# Searching crystals that contain silicon for a given band gap

This section searches 10 crystals that contain silicon for a band gap of 4.99 eV, with a tolerance of 0.20 eV. We compute the band gap of one candidate after another with BLYP in VASP. The following table gives, for every candidate, the mean nearest-neighbour distance known from earlier calculations.

```
candidate,structure,mean nearest-neighbour distance (Å)
SiGe,P3m1,2.455
TiSiO4,F-43m,1.670
HfSiC2,R3m,1.996
TiTaSi,P-62m,2.611
ZrSi2O6,C222,1.674
ZrSiO4,F-43m,1.696
TiNb2Si2,P4/mbm,2.560
SiO2,P3_221,1.629
ZrTiSi,P-62m,2.706
TiNbSi,P-62m,2.622
```

The choice of the next candidate follows a trend seen in earlier results for crystals that contain silicon: a larger mean nearest-neighbour distance mostly comes with a smaller band gap. We begin with SiO2, which gives 5.58 eV. Since the result exceeds the target, the next candidate has a larger mean nearest-neighbour distance. We take ZrSiO4 (1.696 Å) and find 4.87 eV. With this crystal the search reaches its goal. It takes two runs in all.